Question: which of these 10 crystals that contain antimony reaches a volume per atom of 28.1 Å³, within 0.3 Å³? We answer it with PBEsol in VASP 6.6.1, one candidate per run.

The mean atomic mass of each candidate is already known. It is listed below.

| candidate | structure | mean atomic mass (u) |
|---|---|---|
| Al2Ga4SbAs5 | Pm | 69.1 |
| Fe2SbSe | P-6m2 | 78.1 |
| AlSb2As3 | I-4m2 | 82.5 |
| Al4BSb2As3 | Cm | 58.7 |
| CdGe2SnSb4 | Cm | 107.9 |
| BaPb2Sb2 | Cmc2_1 | 159.1 |
| BaSr2Pt3Sb3 | R32 | 140.3 |
| MgGeSbAs | Ama2 | 73.4 |
| Ga5SbAs4 | I-4m2 | 77.0 |
| Al3GaInSb5 | Imm2 | 87.4 |

Which candidate comes next? For crystals that contain antimony, earlier results help. A higher mean atomic mass there mostly means a larger volume per atom. First we calculate Ga5SbAs4. Its volume per atom is 23.8 Å³. This is too low. So we pick a crystal with a higher mean atomic mass: Al3GaInSb5, with 87.4 u. It gives 30.2 Å³. A straight line through the last two results reaches the target at a mean atomic mass of about 84.0 u. The nearest remaining candidate is AlSb2As3, with 82.5 u. We get 28.0 Å³. This matches the target of 28.1 Å³. The search ends here.